## Crystals of three elements: crystal with a given effective hole mass

Target: an effective hole mass of 0.79 mₑ within 0.05 mₑ. Candidates: 13 crystals of three elements. Calculations: PBE, VASP, one at a time.

Minimum direct gap of the candidates, from earlier calculations:

```
candidate,structure,minimum direct gap (eV)
Tl6SeO6,R-3,1.582
Cd3PbTe4,R3m,0.935
AlGa4N5,R3m,1.867
BeAl2O4,Pnma,6.112
Hf5SnN8,R-3m,1.638
Pb7SeS6,R3m,1.341
Si4SnC5,I-4m2,1.228
AlGa2P3,P6_3mc,1.539
Sc2CdS4,I-42d,1.288
In2HgS4,P-42m,1.056
TaBiO4,Cmc2_1,3.025
ZnCd5S6,Cm,1.125
ScTaO4,I4_1/a,4.035
```

Trend for crystals of three elements from earlier results: larger minimum direct gap, mostly larger effective hole mass. The candidates are chosen accordingly.

For Tl6SeO6, the first candidate, the effective hole mass is 1.23 mₑ. The result exceeds the target. Next: Cd3PbTe4, whose minimum direct gap is smaller (0.935 eV). Result: 0.64 mₑ. Estimate (straight line, last two results): minimum direct gap of 1.099 eV. Remaining candidate closest to it: ZnCd5S6, 1.125 eV. Result: 0.30 mₑ. With ZnCd5S6, the result moved away from the target. The rule of thumb fails here, so minimum direct gap is not the only factor. The search continues. Since the last result is too low, the next candidate has a larger minimum direct gap: Pb7SeS6, at 1.341 eV, giving 0.76 mₑ. The result matches the target 0.79 mₑ, so this is the crystal looked for. The search stops after four runs.